## Finding a crystal with a target maximum zone-centre phonon frequency without LO shift among crystals that contain titanium

Among 14 crystals that contain titanium, we look for a maximum zone-centre phonon frequency without LO shift of 462.4 cm⁻¹ within 20.0 cm⁻¹, calculating one candidate after another with r2SCAN in the unnamed code. Earlier calculations already provide the volume per atom for every candidate, listed here.

```
candidate	structure	volume per atom (Å³)
Ti2VC2N	I4mm	9.503
TiNb2CN2	P-6m2	10.718
HfTiSi2O8	Immm	9.625
TiVSi4	F222	13.197
SrTi2PbO6	P4mm	12.187
K2TiAs2	Ibam	31.429
Ti2MoN3	I4/mmm	9.684
TiAlAg2	P4mm	16.546
TiMo2	I4/mmm	15.696
ZrHf2TiN4	I-4m2	11.282
Sr2Ti2Sb2OF2	I4/mmm	19.661
TiAl2Ag	P-6m2	16.288
TiZn2	cubic Laves	14.763
TiTaAlMo	P4mm	16.373
```

Among crystals that contain titanium, a larger volume per atom has mostly gone with a lower maximum zone-centre phonon frequency without LO shift in earlier results, and the search uses this as a guide.

1. The calculation for ZrHf2TiN4, the first candidate, yields a maximum zone-centre phonon frequency without LO shift of 550.4 cm⁻¹.
2. Too high. The next choice is TiVSi4, whose volume per atom of 13.197 Å³ is larger, and its result is 470.6 cm⁻¹.

This is within the tolerance, so this crystal is the one sought.